At which biaxial strain in the (001) plane does the Fermi velocity of CdTe (rock salt) come to 7.128 ×10⁵ m/s, within 0.060 ×10⁵ m/s? We answer this with PBEsol calculations in GPAW 26.7.0. Calculations can be run at -4.5, -3, -1.5 and 0 % and at no other settings.

At 0 %, the first run gives 5.923 ×10⁵ m/s. Since the first run, at an extreme setting, came out too low, settings on only one side are left. Next: -3 %, giving 6.394 ×10⁵ m/s.

The last step went the right way but not far enough, so the next run is at -4.5 %, further on. It gives 7.107 ×10⁵ m/s. The target, 7.128 ×10⁵ m/s, is met within tolerance. Search complete.